### A worked search: matching a target transverse speed of sound among crystals of three elements

Here we search 13 crystals of three elements for one with a transverse speed of sound of 3.31 km/s, with a tolerance of 0.10 km/s. Each step is a PBEsol calculation in VASP 6.6.1 for a single candidate. The table below lists the mean nearest-neighbour distance of each candidate, taken from earlier calculations.

| candidate | structure | mean nearest-neighbour distance (Å) |
|---|---|---|
| TiCu4Pt | F-43m | 2.5012 |
| Si3SnC2 | P321 | 1.9104 |
| CaIF | P4/nmm | 2.6493 |
| Mg2HgS3 | P3m1 | 2.4630 |
| MgNi3C | Pm-3m | 2.0432 |
| Ga3AsP2 | I-4m2 | 2.3757 |
| W2S5O | I4/mmm | 2.1692 |
| Ca2TeSe | P4/mmm | 3.0521 |
| SrFe2P2 | I4/mmm | 2.3739 |
| AlB2P3 | I-4m2 | 2.0553 |
| In3NiPd | P3m1 | 2.6805 |
| TiTaRu2 | P4/mmm | 2.6583 |
| CaPb3Se4 | Pm-3m | 3.0291 |

For crystals of three elements, earlier results suggest that a larger mean nearest-neighbour distance usually goes with a lower transverse speed of sound. This helps us decide which candidate to try.

1. Our first calculation is for TiTaRu2, with a result of 2.55 km/s.
2. The result is below the target. Following the rule of thumb, we move to a smaller mean nearest-neighbour distance and choose Ga3AsP2 (2.3757 Å), which gives 3.29 km/s.

We are now close enough to the target of 3.31 km/s, and this crystal is the one we wanted.